Sought is the biaxial strain in the (100) plane at which FeNiPdPt (Pmmm) has a volume per atom of 13.160 Å³, within 0.020 Å³. Calculations with PBEsol in VASP are used. Only -2.4, -1.2, 0, +1.2 and +2.4 % are supported as settings for new runs.

At 0 %, a value of 13.045 Å³ is obtained. It is known that stretching a crystal usually gives it more volume. With the current value too low, +2.4 % was therefore chosen next, and 13.256 Å³ was obtained. Linear estimation from the last two runs gives about +1.3 %. The run is made at +1.2 %, the closest available, with the result 13.155 Å³. This is within the tolerance, and the search ends.